The strain along [001] under uniaxial stress giving a minimum direct gap of 4.93 eV ± 0.01 eV for Ge2SiN4 (P2_1/m) is sought. Runs are made with PBE0@PBE in GPAW 26.7.0. Relaxation of the structures had been done with PBE in advance. No settings other than 0, +1, +2 and +3 % can be run.

Run 1, at +2 %: 4.78 eV. Result too low. A second setting, +3 %, is tested to fix the direction. It gives 4.69 eV. A straight line through the last two runs reaches the target at about +0.3 %. The nearest available setting, 0 %, gives 4.93 eV. The result lies within the tolerance of the target, so the search was ended after three runs.